The aim was to find the pressure at which the shear modulus of Ir (fcc) reached 248.50 GPa, within 2.00 GPa. This was determined by calculations with PBEsol in VASP. Runs were possible only at the following settings: 0, 4, 8 and 12 GPa.

A first calculation was carried out at 12 GPa and gave 269.00 GPa. Because the opening run sat at an extreme of the range and its result exceeded the target, the search continued from the one side left open. Setting 8 GPa was tried next and yielded 260.80 GPa. Continuing in the same direction, the next calculation was carried out at 4 GPa and gave 252.42 GPa. Since the last step had not gone far enough, the next run was made beyond it, at 0 GPa, yielding 243.83 GPa. Between the neighbouring settings 0 GPa and 4 GPa the value passed the target of 248.50 GPa, yet both results remained outside the tolerance. Setting 4 GPa gave the closest value, 252.42 GPa, and a straight line through the two results reached the target near 2.2 GPa.